We look for the strain along [100] under uniaxial stress at which Si3SnC4 (Amm2) has a band gap of 0.67 eV, within 0.02 eV. The runs use PBEsol in VASP 6.6.1. The available settings are -1.6, -0.8, 0, +0.8 and +1.6 %. No other settings can be run.

A first calculation at +1.6 % returns 0.94 eV. After a first run at the end of the range that came out too high, only one direction is left. +0.8 % gives 0.85 eV. A straight line through the last two points gives about −0.80 %. The nearest available setting is −0.8 %. It yields 0.67 eV. This lies within the tolerance of the target. The search took three runs.

Here are all the runs, in the order they were carried out.

```
strain (%)  band gap (eV)
1.6                  0.94
0.8                  0.85
−0.8                 0.67
```